Using PBEsol in the unnamed plane-wave code, we search for the isotropic strain that gives SnO2 (rutile) a volume per atom of 11.1 Å³, within 0.1 Å³. Calculations were possible only at -3.1, -1.53, 0 and +3.67 %.

The first run, at 0 %, gives 12.2 Å³. The value so far is too high. Since a stretched lattice has more volume per atom, the next setting should lie on the side that corrects this, so we try -1.53 %, which gives 11.6 Å³.

Drawing a straight line through the last two results, we expect the target at about -2.8 %. The nearest setting we can use is -3.1 %. It gives 11.1 Å³. With this result inside the tolerance, we can stop the search.